# Finding the biaxial strain in the (0001) plane at which ZnBeTeSe (P3m1) reaches a target band gap

We want a band gap of 1.211 eV for ZnBeTeSe (P3m1), within 0.007 eV. The setting to change is the biaxial strain in the (0001) plane. All runs are PBE calculations in Quantum ESPRESSO. The available settings are -1.5, -0.75, 0, +0.75 and +1.5 %. Runs at any other setting are not possible.

At +0.75 %, the first run gives 1.256 eV. Too high. With only one point, the direction is unclear. A run at +1.5 % gives 1.215 eV. The result lies within the tolerance of the target value. We stop.